For Ge (diamond), the pressure is changed until the mean nearest-neighbour distance is 2.413 Å, within 0.004 Å. All runs are done with PBEsol in VASP. Only the values 0, 2, 4 and 8 GPa can be sampled in the calculations.

We start at 2 GPa. The result is 2.433 Å. The value so far is too high. We know that pressure usually brings the atoms closer together. The next run therefore used 8 GPa. It gave 2.380 Å. A straight line through the last two runs reaches the target at about 4.3 GPa. The nearest available setting is 4 GPa, which gives 2.414 Å. This meets the target of 2.413 Å within the tolerance. The search ends.